**GeSn (Pmna): finding the biaxial strain in the (001) plane that gives a chosen volume per atom**

We seek the biaxial strain in the (001) plane at which the volume per atom of GeSn (Pmna) comes to 28.832 Å³, within 0.020 Å³. Each run is a calculation with r2SCAN in VASP 6.6.1. Runs are possible at -0.5, 0, +0.5 and +1 % and at no other setting.

A first calculation at 0 % gives 28.678 Å³.

At this stage the value is too low. Because stretching a crystal usually gives it more volume, the search moves to +1 %. The result is 29.003 Å³.

A linear estimate from the last two runs puts the target near +0.47 %. We run at +0.5 %, the closest available setting, and obtain 28.841 Å³.

The tolerance is satisfied. The search therefore ends.

The complete sequence of runs is given in the table that follows. Each row corresponds to one run, in chronological order.

| strain (%) | volume per atom (Å³) |
|---|---|
| 0 | 28.678 |
| 1 | 29.003 |
| 0.5 | 28.841 |